Using PBEsol in VASP, we calculate the maximum zone-centre phonon frequency without LO shift of 9 crystals that contain gallium one at a time until one reaches 657.6 cm⁻¹, within 20.0 cm⁻¹. Each candidate's bulk modulus is known from earlier calculations. These values are shown below.

```
candidate              bulk modulus (GPa)
Al2GaP2N (Imm2)                       107
GaInAg2O4 (P-3m1)                     135
Y3GaP4 (Pm-3m)                         86
AlGaAu (half-Heusler)                 105
Ga2Se3 (R-3c)                          74
Al2GaInN4 (P2/m)                      228
Al2GaInO6 (P-3m1)                     205
Li2AlGaSe4 (I-4)                       39
Ga2SbP (I-42d)                         66
```

Within crystals that contain gallium, earlier results link a higher bulk modulus to a higher maximum zone-centre phonon frequency without LO shift in most cases, which offers a guide for the search.

For Ga2Se3, the first candidate, the calculated maximum zone-centre phonon frequency without LO shift is 221.9 cm⁻¹. As the value is too low, the next candidate should have a higher bulk modulus. For Al2GaInO6, with 205 GPa, the calculation gives 743.2 cm⁻¹. Since the value is too high, we move to a crystal with a lower bulk modulus, namely GaInAg2O4 at 135 GPa. Its result is 658.6 cm⁻¹. That crystal meets the target within the tolerance, so the search concludes here, having taken three runs.